The strain along [001] under uniaxial stress is varied until the volume per atom of HfO2 (P4_2/nmc) equals 10.99 Å³ to within 0.02 Å³. Each run is a calculation with HSE06 in VASP. Runs can be carried out at 0, +1.5, +3 and +4.5 % only.

Starting at 0 %, the value obtained is 10.86 Å³. The present value is too low. As stretching a crystal usually gives it more volume, the appropriate next setting is +3 %. The calculation at this setting gives 11.12 Å³. A straight line through the last two runs reaches the target at about +1.5 %. The nearest available setting is +1.5 %, which gives 10.99 Å³. This value agrees with the target of 10.99 Å³ within the tolerance, so no further run is required.